Among 14 crystals that contain cadmium, one is to be found whose elastic constant C33 equals 79 GPa within a tolerance of 5 GPa. The candidates are calculated one after another, with PBEsol in the unnamed code.

For each candidate, the volume per atom has been calculated previously. These values are collected in the table.

| candidate | structure | volume per atom (Å³) |
|---|---|---|
| SrCd2F6 | P-3m1 | 13.94 |
| MgCd5SeS5 | P31m | 24.88 |
| Mg2ZnCdS4 | P3m1 | 22.24 |
| ZnCd4Te3Se2 | R3m | 30.41 |
| Mg2ZnCdSe4 | P3m1 | 25.68 |
| CdAu2SnTe4 | I-42m | 32.48 |
| CdPbO3 | R-3 | 13.95 |
| CdSn4Se5 | I4/m | 25.62 |
| Mg2ZnCdO4 | P3m1 | 12.85 |
| MgCdSeS | P3m1 | 25.35 |
| Zn3CdSe2S2 | P3m1 | 22.10 |
| MgCdGeSnO6 | R3 | 10.97 |
| Zn2Cd2TeS3 | P3m1 | 23.91 |
| HgCdTe2 | R3m | 34.34 |

Earlier results for crystals that contain cadmium show a tendency for a larger volume per atom to go with a lower elastic constant C33, and this tendency guides the search. The first candidate chosen is MgCdGeSnO6. Its elastic constant C33 is calculated as 262 GPa. This is too high, so a crystal with a larger volume per atom is taken next: HgCdTe2, whose volume per atom is 34.34 Å³. It gives 68 GPa. The linear estimate from the last two results is a volume per atom of about 33.01 Å³. Since CdAu2SnTe4, at 32.48 Å³, is the closest candidate remaining, it is calculated next, giving 60 GPa. The outcome for CdAu2SnTe4 moves away from the target, so the volume per atom is seen to be an imperfect guide. The search is continued with the remaining candidates. A value below the target calls for a crystal with a smaller volume per atom. The choice falls on Mg2ZnCdSe4 (25.68 Å³), which yields 86 GPa. Since the result exceeds the target, the next candidate should have a larger volume per atom. ZnCd4Te3Se2 is chosen (30.41 Å³), and 79 GPa is obtained. This crystal is therefore the one sought, and the search is ended.